### Finding the biaxial strain in the (001) plane at which W2MoSi6 (C222) has a desired mean nearest-neighbour distance

Using VASP 6.6.1 with PBE, we searched for the biaxial strain in the (001) plane that brought the mean nearest-neighbour distance of W2MoSi6 (C222) to 2.5781 Å, within a tolerance of 0.0006 Å. Only the settings -1, -0.5, 0, +0.5 and +1 % were available for the calculations.

The first run, at +0.5 %, gave 2.5692 Å.

The first value was too low. To find the direction of change, a run at 0 % was added, yielding 2.5720 Å.

A straight line through the last two runs reached the target at about −1.09 %. The nearest available setting, −1 %, gave 2.5783 Å.

With this value within the tolerance, the search ended.